**Effect of share of Sn replaced by Ge on the formation energy of MgSn3O4 (single layer)**

At which share of Sn replaced by Ge does the formation energy of MgSn3O4 (single layer) reach -1.56 eV/atom, within 0.01 eV/atom? Calculations with MACE-MPA-0 in MACE answer this. The data set covers 0, 33.3, 66.7 and 100 % and no other settings.

The first run, at 33.3 %, gives -1.54 eV/atom.

Too high. A single run gives no direction, so we try 0 %. The result is -1.60 eV/atom. No available setting works. 0 % gives a result on one side of -1.56 eV/atom and 33.3 % on the other. They are neighbours. Both miss the tolerance. The nearest result is -1.54 eV/atom, from 33.3 %. Interpolating between the two gives about 22 %.